Matching a target volume per atom within a set of crystals of space group P6/mmm

We sought, among 12 crystals of space group P6/mmm, one with a volume per atom of 13.44 Å³, within 0.80 Å³. The volume per atom was calculated for one candidate at a time, using PBE in the unnamed plane-wave code. The table below lists the known mean atomic mass of each candidate.

| candidate | mean atomic mass (u) |
|---|---|
| MoH3 | 25 |
| SiC | 20 |
| Zr3H2 | 55 |
| BC7 | 12 |
| Ta3I2 | 159 |
| Zr2CrO3 | 47 |
| GaIn3As2 | 94 |
| WS2 | 83 |
| Au2W3 | 189 |
| TaAl3O | 56 |
| Ge2As3 | 74 |
| ScF5 | 23 |

Among crystals of space group P6/mmm, a higher mean atomic mass has mostly gone with a larger volume per atom in earlier results. The search was guided by this relation.

With MoH3 as the first candidate, the volume per atom is 5.91 Å³.

Being too low, the value calls for a higher mean atomic mass. For Ge2As3, with 74 u, the result is 29.19 Å³.

From the last two results, a straight line meets the target at a mean atomic mass of roughly 41 u. Among those left, Zr2CrO3 is nearest with 47 u, and its result is 13.70 Å³.

Since its value matches the target of 13.44 Å³ within the tolerance, this crystal is the one that was looked for.